The mean nearest-neighbour distance of LiNbO3 (R3c) is to be brought to 1.9440 Å, within 0.0010 Å. The required biaxial strain in the (0001) plane is found by runs with MACE-MPA-0, done in MACE. The runs are limited to -1.5, -0.75, 0, +0.75 and +1.5 %.

The starting point is -1.5 %. There, 1.9347 Å is found.

0 % is chosen next. The reason is that the current value is too low and stretching a crystal usually moves its atoms apart. The run at 0 % gives 1.9440 Å. The result is close enough to 1.9440 Å, and the search is complete.